Question: which of 9 films that contain nitrogen has a minimum direct gap of 2.56 eV, within 0.08 eV? Method: PBEsol in VASP, one candidate per run. Earlier calculations provide these values of the mean nearest-neighbour distance:

| candidate | crystal structure | film | mean nearest-neighbour distance (Å) |
|---|---|---|---|
| YN(001) | rock salt | 4.9 Å | 2.247 |
| Sc3AlIn2N6(100) | C2/m | 14.3 Å | 2.148 |
| NbNO(001) | P2_1/c | 10.2 Å | 1.947 |
| ScAlN2(001) | I4_1/amd | 8.3 Å | 2.046 |
| Ga3AsPN(010) | Cm | 5.5 Å | 2.076 |
| ScAl3N4(010) | Cm | 6.4 Å | 1.854 |
| AlGa5N6(10-10) | P31m | 14.3 Å | 1.897 |
| Y2ScBiN4(11-20) | – | 8 Å, Bi at the surface | 2.168 |
| NaSi2N3(110) | Cmc2_1 | 14.3 Å | 1.815 |

Within films that contain nitrogen, the minimum direct gap is mostly smaller where the mean nearest-neighbour distance is larger. Earlier results show this trend. It guides which candidate comes next.

1. First candidate: YN(001), with a minimum direct gap of 0.52 eV.
2. The value falls short. Moving to a smaller mean nearest-neighbour distance, the next candidate is NbNO(001) (1.947 Å). It gives 1.57 eV.
3. The result is below the target. The next candidate should have a smaller mean nearest-neighbour distance. NaSi2N3(110), at 1.815 Å, gives 3.34 eV.
4. Linear estimate from the last two results: mean nearest-neighbour distance of about 1.873 Å. Nearest remaining candidate: ScAl3N4(010), at 1.854 Å. Result: 2.61 eV.

The search ends with this crystal, after four runs. Its result is within the tolerance.